# Pressure needed for a given lattice parameter c in Na6GeS (P-6m2)

The lattice parameter c of Na6GeS (P-6m2) is to be brought to 8.9460 Å, within 0.0200 Å, by varying the pressure. Each run is a PBE calculation in SIESTA 5.4.2. Runs are possible only at the following settings: 0, 1, 2 and 4 GPa.

At 0 GPa the first run gives 9.1035 Å. The result so far is too high. As pressure usually shortens the lattice parameters, the search moves to 1 GPa, which yields 8.9551 Å. That is within the tolerance. The search stops here, after two runs.